The biaxial strain in the (100) plane at which AlB5N6 (Cm) reaches a target density

We look for the biaxial strain in the (100) plane at which the density of AlB5N6 (Cm) reaches 3.655 g/cm³ within 0.010 g/cm³, and answer this with PET-MAD-S 1.6 calculations in UPET 0.3.1. The available settings are -3.6, -2.4, -1.2 and 0 %, and no others.

At 0 %, the first run yields 3.454 g/cm³. The current result is too low. It is known that stretching a crystal usually lowers its density. The search accordingly steps to -1.2 %, where the value becomes 3.521 g/cm³.

A linear estimate from the last two runs places the target near -3.6 %. We run at -3.6 %, the closest setting available, and obtain 3.660 g/cm³. This lies within the tolerance of the target, so the search ends.

The following table gathers all runs from this section in the order of their execution.

```
strain (%)  density (g/cm³)
0                     3.454
-1.2                  3.521
-3.6                  3.660
```